**Looking through crystals of space group Pm to match a required minimum direct gap**

The task was to find which of 14 crystals of space group Pm had a minimum direct gap of 1.131 eV, within 0.050 eV. The minimum direct gap was calculated with r2SCAN+rVV10 in VASP for one candidate at a time.

For each candidate, the mean nearest-neighbour distance was known from earlier calculations. The values were as follows.

```
candidate   mean nearest-neighbour distance (Å)
Ge8Te3Se4S                               2.5616
Ge3PbTe4                                 2.8134
Sn4TeSe2S                                2.7333
WMoSe2S2                                 2.4479
WMoSeS3                                  2.4257
Ga4Tl4Se7S                               2.5078
Ge4Te3S                                  2.6719
Ga6Sb3As2P                               2.4726
Ge2SeS                                   2.4649
Ga2In2AsP3                               2.4274
Mg2ZnSn3O6                               2.0298
Ge4Se3S                                  2.5090
Ge4TeSe2S                                2.5256
GeBiSbTe4                                2.9566
```

For crystals of space group Pm, earlier results had shown that a larger mean nearest-neighbour distance mostly went with a smaller minimum direct gap. The next candidate was chosen with this in mind.

For the first candidate, Mg2ZnSn3O6, the minimum direct gap was 1.619 eV.

Since the result was above the target, I moved to a larger mean nearest-neighbour distance and took WMoSeS3 (2.4257 Å). This gave 1.622 eV.

Contrary to the rule of thumb, the result for WMoSeS3 was further from the target. So the mean nearest-neighbour distance was not all that counted, and I carried on with the search. Because the result was too high, the search turned to a larger mean nearest-neighbour distance. Ge4Te3S, with a mean nearest-neighbour distance of 2.6719 Å, gave 0.236 eV.

The last two results, joined by a straight line, pointed to a mean nearest-neighbour distance of about 2.5129 Å. The next candidate was therefore Ge4Se3S, with 2.5090 Å, and it gave 1.129 eV.

This matched the target of 1.131 eV, and the search was stopped.